## The share of Hg replaced by Cd at which HgTe (zinc blende) reaches a given transverse speed of sound

At what share of Hg replaced by Cd does the transverse speed of sound of HgTe (zinc blende) come to 1.40 km/s, within 0.02 km/s? This is answered by calculations with PET-OMAD-S, carried out in UPET. Calculations exist at 0, 25, 50, 75 and 100 %. Settings in between were not run.

The first run, at 50 %, gives 1.28 km/s. Since the value is too low and the direction is not yet known, a second run is made at 100 %. The result is 1.53 km/s.

Drawing a straight line through the last two results puts the target near 74 %. The closest setting that can be used is 75 %, and it gives 1.40 km/s. This is within the tolerance, and the search ends after three runs.